Finding the strain along [1-100] under uniaxial stress that gives ZrHfS4 (P-3m1) a chosen band gap

For ZrHfS4 (P-3m1), a band gap of 1.50 eV is targeted, with a tolerance of 0.01 eV. The strain along [1-100] under uniaxial stress is varied, and each setting is calculated with G0W0@PBE in ABINIT. Before these calculations, all structures were relaxed with PBE+D3(BJ). Only the settings -2.4, -1.6, -0.8 and 0 % are accessible in the calculations.

A first calculation is made at 0 %. It yields 1.54 eV. The first run was made at an extreme setting. Its result was too high. This left only the settings on one side as candidates. The next choice was −0.8 %, which gave 1.50 eV. With this result, the target of 1.50 eV is met within the tolerance. The search is complete.